Question: for which number of layers is the minimum direct gap of Ge2SeS (Pmc2_1) equal to 1.082 eV, within 0.020 eV? I settle it with calculations at the rev-vdW-DF2 level in VASP 6.6.1. Only the following settings can be computed: 1, 2, 3 and 4 layers.

The first run, at 2 layers, gives 1.259 eV.

Since the result is too high and a single run shows no direction, I add a run at 3 layers. It yields 1.077 eV. With this I have met the target of 1.082 eV after two runs.